# Which biaxial strain in the (100) plane gives ScTaO4 (Cmmm) the wanted volume per atom

Which biaxial strain in the (100) plane puts the volume per atom of ScTaO4 (Cmmm) at 11.21 Å³, allowing 0.03 Å³ either way? Runs with PBEsol in Quantum ESPRESSO 7.5 provide the answer. The calculations could be run only at -3, -2, -1 and 0 %.

The search begins at 0 %, which gives 11.79 Å³. So far the value is too high. Physics tells us that stretching a crystal usually gives it more volume. That points the search toward -1 %. The run there gives 11.59 Å³. Following a straight line through the last two points leads to about -2.9 %. The nearest setting on offer is -3 %, and it yields 11.21 Å³. This meets the target closely enough, and the search ends.